# Finding the biaxial strain in the (001) plane that gives CsMgF3 (cubic perovskite) a target minimum direct gap

This page tracks a search for the biaxial strain in the (001) plane that brings the minimum direct gap of CsMgF3 (cubic perovskite) to 8.977 eV within 0.010 eV, with each run done in GPAW at the HSE06@PBE level. The crystal structures used here had been relaxed beforehand with PBEsol. The calculations can only be carried out at 0, +0.8, +1.6 and +2.4 %, so the answer has to come from among these settings.

The first run, at 0 %, gives 9.146 eV. Since the extreme setting we began with gave a value that was too high, the search could only proceed in one direction. Running +1.6 % next gave 8.971 eV. This is within the tolerance, so +1.6 % is the answer, with a value of 8.971 eV. If we interpolate between the runs, the value would be exactly 8.977 eV at roughly +1.545 %.